Which of 12 crystals that contain manganese has a Young's modulus of 206.8 GPa, within 5.0 GPa, is determined by calculating the Young's modulus for one candidate at a time with MACE-MPA-0 in MACE 0.3.16.

The volume per atom of each candidate is known from earlier calculations and is listed below.

```
candidate           structure  volume per atom (Å³)
MnCo3Ni3Pt              P-4m2                 11.80
MnCoP                   P-62m                 11.21
MnFePdPt                 Pmmm                 14.40
MnFe4Co2                 Fmm2                 11.56
Ba2TiMnO6              P4/mmm                 12.90
NaMnF3       cubic perovskite                 14.93
MnNi6Pt                P4/mmm                 11.82
Mn3FeGe4                   R3                 13.36
MnNi6Pt                  Pmm2                 11.85
MnZn2Al2Ni3            P4/mmm                 12.36
MnFeNiPt                 P4mm                 13.49
BaSrTiMnO6               Pmmm                 12.42
```

Among crystals that contain manganese, a larger volume per atom has mostly gone with a lower Young's modulus in earlier results. The choice of candidate is guided by this.

A value of 232.6 GPa is calculated for the first candidate, Ba2TiMnO6. A larger volume per atom is sought because the last value is too high. The candidate MnFeNiPt (13.49 Å³) is taken and gives 210.4 GPa. This crystal is therefore the one sought, and the search ends after two runs.